Screening crystals of space group I-4 that contain selenium for a target maximum zone-centre phonon frequency without LO shift

Here the question is which of 9 crystals of space group I-4 that contain selenium reaches a maximum zone-centre phonon frequency without LO shift of 383.9 cm⁻¹, give or take 10.0 cm⁻¹. The maximum zone-centre phonon frequency without LO shift is computed for one candidate at a time, with r2SCAN in the unnamed plane-wave code.

For each candidate, the mean nearest-neighbour distance is available from earlier calculations:

| candidate | mean nearest-neighbour distance (Å) |
|---|---|
| AlCu2BSe4 | 2.21 |
| InCu2BSe4 | 2.24 |
| MgAg2GeSe4 | 2.47 |
| GaCuHg2Se4 | 2.48 |
| Zn4BeSe5 | 2.35 |
| TlCu2BSe4 | 2.25 |
| ZnAl2Se4 | 2.41 |
| AlGaCdSe4 | 2.44 |
| GaCu2BSe4 | 2.21 |

Among crystals of space group I-4 that contain selenium, a larger mean nearest-neighbour distance has mostly gone with a lower maximum zone-centre phonon frequency without LO shift in earlier results. This guides which candidate to try next.

The search begins with MgAg2GeSe4, for which the maximum zone-centre phonon frequency without LO shift is 279.4 cm⁻¹.

Since the result is below the target, the next candidate should have a smaller mean nearest-neighbour distance. We choose ZnAl2Se4 (2.41 Å), which gives 377.5 cm⁻¹.

This matches the target of 383.9 cm⁻¹ within the tolerance, so this crystal is the one we were looking for, found after two runs.